Calculations with PBEsol in Elk 10.4.9 are used to find out which strain along [1-100] under uniaxial stress brings the Fermi velocity of SrGa2 (P6/mmm) to 5.82 ×10⁵ m/s, to within 0.01 ×10⁵ m/s. The crystal structures used here had been relaxed beforehand with a different method, r2SCAN. It should be kept in mind that runs are possible only at -4.5, -3, -1.5 and 0 %.

At 0 %, the first calculation gives 5.73 ×10⁵ m/s. Since the first result was too low and it came from the setting at the very end of the range, the search had to move in the only direction left. This led to -1.5 %, which gave 5.81 ×10⁵ m/s. This meets the target of 5.82 ×10⁵ m/s within the tolerance, and the search ends.